The question addressed is at which biaxial strain in the (001) plane the minimum direct gap of AlGaCu2O4 (Imm2) comes to 1.388 eV, within 0.010 eV. It is answered with PBEsol calculations in VASP. The available settings are limited to -1, -0.5, 0, +0.5 and +1 %.

A value of 1.509 eV results from the initial run at 0 %.

The value lies above the target. To establish the direction, a further run is made at +1 %, which gives 1.386 eV.

This lies within the tolerance of the target, and the search is stopped here.